We want the pressure that brings the volume per atom of La2ScAlO6 (P4/mmm) to 11.98 Å³, allowing 0.03 Å³ either way. Calculations with PBE in VASP settle this. We can only run the calculation at 0, 2, 4, 6 and 8 GPa.

To begin with, we calculate at 0 GPa and get 12.25 Å³. With the value too high at this point, the physics helps: pressure lowers the volume per atom. Following that, the next setting is 2 GPa, which gave 12.11 Å³. From a straight line through the two latest points, the target should lie near 3.9 GPa. At 4 GPa, the nearest available setting, we get 11.98 Å³. This meets the target of 11.98 Å³ within the tolerance, so no further runs are needed.